The question is which of 17 crystals that contain germanium has an estimated Vickers hardness of 9.58 GPa, within 0.40 GPa. We calculate the estimated Vickers hardness one candidate at a time with PET-MAD-S 1.6 in UPET 0.3.1. For each candidate, the bulk modulus from earlier calculations is listed below.

\begin{tabular}{lrr}
\hline
candidate & structure & bulk modulus (GPa) \\
\hline
GeSn4C3 & Amm2 & 94 \\
Si6Ge5C & P31m & 93 \\
SiGeSn2 & P3m1 & 54 \\
Si2Ge3Sn & Cc & 68 \\
Ge5SnN8 & Pm & 156 \\
Si7Ge2Sn7 & P3m1 & 58 \\
Si3GeSn2 & Imm2 & 64 \\
GeSn3C2 & P3m1 & 89 \\
Ge4C & I-4m2 & 98 \\
Si21GeSn2 & Cmm2 & 75 \\
Ge3Sn5C2 & Cm & 65 \\
Ge3Sn3N8 & Imm2 & 201 \\
SiGe3Sn2 & Cm & 56 \\
Si10GeSn5 & P2 & 67 \\
Si4GeSnN8 & Pm & 210 \\
Ge5C3 & P-43m & 129 \\
SiGe & R3 & 70 \\
\hline
\end{tabular}

Earlier work on crystals that contain germanium gives a useful rule of thumb: higher bulk modulus, mostly higher estimated Vickers hardness. That is what steers the next pick.

For the first candidate, Si4GeSnN8, the estimated Vickers hardness is 11.65 GPa. Above target, so on to Ge3Sn3N8, where the bulk modulus is lower (201 GPa). It gives 18.22 GPa. The result for Ge3Sn3N8 moved away from the target, against the rule of thumb, so bulk modulus is clearly not the whole story. We carry on. Since the value is too high, we try Si6Ge5C, which has a lower bulk modulus of 93 GPa. Result: 9.41 GPa. This is the crystal we were looking for, so the search stops after three runs.